The question is which of 11 crystals that contain cobalt reaches a degree of spin polarisation near the Fermi level of 26.7 %, within 2.0 %. We answer it by calculating one candidate after the other with PBEsol in GPAW 26.7.0. Earlier calculations give the following values of volume per atom for the candidates.

| candidate | structure | volume per atom (Å³) |
|---|---|---|
| Nb3Co3SiGe2 | P-62m | 13.588 |
| NbCo2 | CdI2 type | 12.938 |
| NbMnTlCo | F-43m | 14.799 |
| Zr3Co3SiGe2 | P-6 | 14.808 |
| Hf3Co3SiGe2 | P-62m | 14.509 |
| HfCoNiSi2 | I-4m2 | 13.197 |
| Ti3Co3SiGe2 | P-62m | 13.048 |
| FeCo3 | Cu3Au type | 10.706 |
| LaCo2P2 | I4/mmm | 15.468 |
| TiCo | P4/nmm | 13.041 |
| AlCoCu | P3m1 | 12.027 |

A useful guide comes from earlier results for crystals that contain cobalt. Those with a larger volume per atom mostly have a lower degree of spin polarisation near the Fermi level, so we pick candidates with this in mind. The first candidate is TiCo, and its degree of spin polarisation near the Fermi level comes out as 17.6 %. We fall short of the target, so the next candidate is AlCoCu, with a smaller volume per atom of 12.027 Å³. Its result is 52.5 %. A linear estimate from the last two results points to a volume per atom of about 12.777 Å³. Of those left, NbCo2 is nearest at 12.938 Å³. It gives 48.9 %. The search stops here without finding the crystal. The rule we followed, together with what we have computed, points to a volume per atom between 12.938 Å³ and 13.041 Å³, but no candidate left to try has a value there. Of the crystals examined, TiCo came nearest, with 17.6 %.